Adjustment of biaxial strain in the (0001) plane to reach a target maximum zone-centre phonon frequency without LO shift in ZnSnO3 (R-3)

To establish the biaxial strain in the (0001) plane that gives ZnSnO3 (R-3) a maximum zone-centre phonon frequency without LO shift of 571.3 cm⁻¹, within 2.0 cm⁻¹, a series of PBEsol calculations is run in VASP. Calculations are available only at 0, +1, +2 and +3 %.

Starting at 0 %, the calculation gives 605.7 cm⁻¹.

A value that is too high at the very edge of the range leaves only one direction open. Accordingly, +2 % is tried next, with a result of 583.2 cm⁻¹.

A straight line through the last two runs reaches the target at about +3.1 %. The nearest available setting lies at +3 %, where the result is 572.5 cm⁻¹.

With 572.5 cm⁻¹ at +3 %, the target is met. In total, three runs were needed.

The following table gives all runs in the order in which they were made.

\begin{tabular}{lr}
\hline
strain (\%) & max. phonon at Γ, no LO shift (cm⁻¹) \\
\hline
0 & 605.7 \\
2 & 583.2 \\
3 & 572.5 \\
\hline
\end{tabular}